At which strain along [001] under uniaxial stress the volume per atom of Ti2CoNi3Si6 (Amm2) reaches 13.655 Å³, within 0.006 Å³, is determined below by a series of PBEsol calculations in VASP. The available runs are restricted to the settings 0, +1, +2 and +3 %.

At 0 %, the first run yields 13.582 Å³. As the current value is too low and stretching a crystal usually gives it more volume, the search moves to +1 %. The result there is 13.613 Å³. Drawing a straight line through the two most recent results gives about +2.4 % for the target. The run at +2 %, the nearest available setting, gives 13.655 Å³. The value is within the tolerance of the target, so the search stops here, after three runs in total.